Target for this search: a film height of 3.360 Å for VSbC2 (single layer), within 0.007 Å, set by choosing the biaxial strain in its plane. The runs are done with PBE in GPAW. For now, the runs are limited to the settings -1.2, 0, +1.2 and +2.4 %.

The first run, at -1.2 %, gives 3.461 Å.

Starting from an end setting gave a result that is too high. The search therefore proceeds in the one direction left open, to +1.2 %, where the result is 3.379 Å.

Not far enough yet. Continuing in the same direction to +2.4 % gives 3.342 Å.

No available setting gives a result within the tolerance. The target 3.360 Å falls between the results for +1.2 % and +2.4 %, two neighbours, and +2.4 % comes closest at 3.342 Å. Interpolating in a straight line gives about +1.8 %.

All of the runs mentioned above appear in the following table, in the order they were carried out.

| strain (%) | height (Å) |
|---|---|
| -1.2 | 3.461 |
| 1.2 | 3.379 |
| 2.4 | 3.342 |